In this protocol the density of 9 crystals that contain nitrogen is calculated one crystal after the other with PBEsol in VASP 6.6.1 until one of them reaches 14.5 g/cm³ within 0.3 g/cm³. For every candidate the mean atomic mass is known in advance, and it is given in the table below.

| candidate | structure | mean atomic mass (u) |
|---|---|---|
| YSc2AlN4 | C2/m | 32.73 |
| AlInSbN | P3m1 | 69.39 |
| AlIn5N6 | P3m1 | 57.09 |
| TaAlN2 | P-6 | 58.99 |
| TaW2MoN4 | Amm2 | 87.58 |
| HfTaNb2N4 | R-3m | 75.16 |
| HfTiCr2N4 | P2/m | 48.30 |
| Hf5GeN8 | F-43m | 76.94 |
| Li3IrN | Pm-3m | 45.41 |

Among crystals that contain nitrogen, a higher mean atomic mass has in earlier results mostly gone together with a higher density. The search uses this to decide which candidate to try.

1. We begin with TaAlN2, and the calculation gives 9.3 g/cm³.
2. The result is below the target, so we continue with TaW2MoN4, a candidate with a higher mean atomic mass (87.58 u), and obtain 14.3 g/cm³.

That agrees with the target of 14.5 g/cm³ closely enough, so this is the crystal in question, and the search stops.